Crystals that contain thorium screened for a target Debye temperature

The goal is a Debye temperature of 362.44 K, within 9.00 K, and the candidates are 14 crystals that contain thorium. Calculations with MACE-MPA-0 in MACE 0.3.16 are done for one candidate at a time. The table below lists the mean nearest-neighbour distance of every candidate, taken from earlier calculations.

| candidate | structure | mean nearest-neighbour distance (Å) |
|---|---|---|
| ThRh | Cmcm | 2.8989 |
| ThCu2 | P6/mmm | 2.7248 |
| ThAl3 | P6_3/mmc | 2.8514 |
| ThZr2O6 | C2/m | 2.0878 |
| Th2AlH4 | I4/mcm | 2.2351 |
| ThCo2Si2 | I4/mmm | 2.4760 |
| ThPd3 | P6_3/mmc | 2.8975 |
| ThLuAl6 | P-6m2 | 2.8387 |
| Th2Zn17 | R-3m | 2.6551 |
| Th2FeN3 | Immm | 2.1553 |
| ThCo2As2 | P4/nmm | 2.5208 |
| ThHf2O6 | C2/m | 2.0690 |
| ThPbBr6 | P-31c | 2.8854 |
| ThGeO4 | I4_1/amd | 1.8760 |

In earlier results for crystals that contain thorium, the mean nearest-neighbour distance and the Debye temperature mostly move in opposite directions, so that a larger mean nearest-neighbour distance tends to mean a lower Debye temperature. The candidates are picked with this in mind. The search begins with ThAl3. Its Debye temperature is 315.88 K. The result is below the target. We therefore move to a crystal with a smaller mean nearest-neighbour distance, namely ThCu2 (2.7248 Å), which gives 219.56 K. For ThCu2, the value moved away from the target rather than toward it. The mean nearest-neighbour distance is therefore not all that counts, and the search goes on. Since the value is too low, the next choice is ThZr2O6, with a smaller mean nearest-neighbour distance of 2.0878 Å. The result is 409.56 K. A linear estimate from the last two results places the target near a mean nearest-neighbour distance of 2.2458 Å. The closest remaining candidate is Th2AlH4 (2.2351 Å), which gives 363.62 K. Th2AlH4 meets the target with 363.62 K, after four runs.